Which of 11 crystals that contain indium has a density of 6.889 g/cm³, within 0.100 g/cm³? The density is calculated with PET-MAD-S 1.6 in UPET, one candidate at a time.

For each candidate, the mean atomic mass is already available:

| candidate | structure | mean atomic mass (u) |
|---|---|---|
| NaIn2 | P6_3/mmc | 84.2 |
| AlIn3AsP3 | P3m1 | 67.4 |
| AlIn2Sb2As | C2/m | 95.8 |
| In6PN5 | Cm | 65.8 |
| InCu | R-3m | 89.2 |
| Ga2InN3 | I-4m2 | 49.4 |
| In2SeS | P4/mmm | 85.2 |
| InAg3 | P-6m2 | 109.6 |
| In2SbAs | P4/mmm | 106.6 |
| AlIn4As5 | Cm | 86.1 |
| LaIn5Ir | P4/mmm | 129.3 |

Earlier results for crystals that contain indium show that those with a higher mean atomic mass mostly have a higher density. This guides the choice among the candidates.

Starting with NaIn2, the result is 5.343 g/cm³. This is too low, so the next candidate has a higher mean atomic mass: In2SbAs, at 106.6 u. It gives 6.904 g/cm³. This is the crystal that was looked for, and the search stops here.